Which of 11 films that contain selenium has an electron affinity of 3.87 eV, within 0.07 eV? The electron affinity is calculated with WC in GPAW 26.7.0, one candidate at a time. These calculations start from structures relaxed beforehand with PBEsol. The following table lists the band gap of the candidates. All values come from earlier calculations.

```
candidate,crystal structure,film,band gap (eV)
Ti3Se2O4(001),–,"7 Å, Se at the surface",0.5
MgCd2HgSe4(010),Cm,10.7 Å,1.3
Na3PSeS3(001),–,"14 Å, Se at the surface",2.1
PbSe(001),–,"9 Å, Pb at the surface",0.6
HgSe(110),–,"9 Å, Se at the surface",0.6
Sb4Te5Se(010),C2/m,4.2 Å,1.1
MgCdSe2(11-20),R3m,6.4 Å,2.0
Hf5Se2O8(100),–,"12 Å, Se at the surface",0.2
Bi2Se3(100),Pnma,5.8 Å,0.9
HfTiSe4(010),Pc,19.4 Å,0.2
Mg2PbSe3(001),–,"9 Å, Mg at the surface",0.3
```

Among films that contain selenium, earlier results link a larger band gap to a smaller electron affinity in most cases. This guides the search.

We start with Na3PSeS3(001). The calculated electron affinity is 3.63 eV.

Too low. The next candidate should have a smaller band gap. MgCdSe2(11-20), at 2.0 eV, gives 3.83 eV.

This crystal meets the target of 3.87 eV. No more candidates need testing.